The task is to find, among 12 crystals of space group R-3, a crystal whose volume per atom is 10.235 Å³ within 0.600 Å³. Each candidate is computed in turn with r2SCAN in the unnamed code. Already available for each candidate is its mean atomic mass, as listed here.

```
candidate    mean atomic mass (u)
NbGaBr6                      80.3
TeSO6                        32.0
SrTiO3                       36.7
Pt2Bi3Sb                    189.8
CuAu5Sn6                    146.7
Na2MgC2O6                    17.3
CaSnO3                       41.4
CuAg3Au2Sn6                 124.4
PdSnH6                       28.9
PdPt3Te8                    142.7
LiTaO3                       47.2
ZrZnF6                       33.8
```

Among crystals of space group R-3, earlier results show that the volume per atom is mostly larger where the mean atomic mass is higher. This rule guides the search.

To start, we take LiTaO3, which gives 11.172 Å³.

Too high, then. Next is CaSnO3, whose mean atomic mass of 41.4 u is lower, and it yields 13.372 Å³.

For CaSnO3, the outcome runs against the tendency, so mean atomic mass does not account for everything. The search goes on. To bring the value down, Na2MgC2O6 is calculated (mean atomic mass 17.3 u, lower): 10.357 Å³.

This is the crystal we were looking for, so the search ends.